We wanted to find the biaxial strain in the (0001) plane at which the minimum direct gap of GaP (wurtzite) came to 1.673 eV, within 0.030 eV, and answered this with HSE06@PBE calculations in GPAW 26.7.0. The structures used here had first been relaxed with a different method, PBE. Runs could be carried out only at 0, +1, +2 and +3 %, so the search was restricted to these settings.

The search started with a run at 0 %, which gave 2.034 eV. With the first run at the end of the available range and its result too high, every remaining candidate lay on one side. We took +2 % next and obtained 1.667 eV. The result was close enough to 1.673 eV, within the tolerance, and the search stopped here. By interpolation, the setting for exactly 1.673 eV was about +1.97 %.